## VOF (R-3): in-plane stress against biaxial strain in the (0001) plane

For VOF (R-3), the in-plane stress depends on the biaxial strain in the (0001) plane. Using MACE-MPA-0+D3(BJ) in MACE 0.3.16, we search for the biaxial strain in the (0001) plane that gives 1.991 GPa, within 0.200 GPa. Consider only -1.6, -0.8, +0.8 and +1.6 %, since runs at any other setting are not possible here.

The first run, at +0.8 %, gives 1.267 GPa. The value so far is too low. Since more stretching needs more tensile stress, the next setting is +1.6 %. It gives 2.396 GPa. Result. Between +0.8 % and +1.6 % there is no further setting, and the target 1.991 GPa lies between their results. Neither is within the tolerance. The best available choice is +1.6 %, which gives 2.396 GPa. Interpolating linearly, the target corresponds to about +1.31 %.